This search goes through 13 crystals that contain zinc looking for a transverse speed of sound of 1.95 km/s within 0.07 km/s. The transverse speed of sound of each candidate comes from a separate PBEsol+D3 calculation in SIESTA.

The table below lists the volume per atom of each candidate, taken from earlier calculations.

\begin{tabular}{lrr}
\hline
candidate & structure & volume per atom (Å³) \\
\hline
ZnIn2O4 & spinel & 12.74 \\
Zn4S3O & P-43m & 17.02 \\
CdZnS2 & R3m & 21.59 \\
ZnCdTe2 & P3m1 & 30.92 \\
ZnCdTe2 & R3m & 30.65 \\
LiZnP & half-Heusler & 14.96 \\
ZnS & zinc blende & 19.14 \\
ZnO & P4\_2/mnm & 12.13 \\
Zn3Te2S & I-4m2 & 24.00 \\
LiZnAs & half-Heusler & 16.46 \\
CdZnS2 & P3m1 & 21.71 \\
ZnO & rock salt & 9.40 \\
ZnO & wurtzite & 11.66 \\
\hline
\end{tabular}

In earlier results for crystals that contain zinc, the transverse speed of sound was mostly lower where the volume per atom was larger. We use that to pick the next candidate.

For LiZnP, the first candidate, we get 3.75 km/s. Above target. Going to a larger volume per atom, we calculate ZnCdTe2 (P3m1) (30.92 Å³) and get 1.67 km/s. Going by a straight line through the last two points, the target should sit at a volume per atom of about 28.77 Å³. The best match still available is ZnCdTe2 (R3m), with 30.65 Å³. Its result is 1.70 km/s. We need to go up, so we try CdZnS2 (P3m1), whose volume per atom of 21.71 Å³ is smaller. The calculation gives 2.24 km/s. A straight line through the last two results puts the target at a volume per atom of about 26.51 Å³. Of the candidates left, Zn3Te2S comes nearest with 24.00 Å³, and it gives 2.08 km/s. The search ends here without a match. Based on the results so far and the rule that guided the search, the wanted crystal should have a volume per atom between 24.00 Å³ and 30.65 Å³, but none of the untried candidates falls in that range. The closest result came from Zn3Te2S, at 2.08 km/s.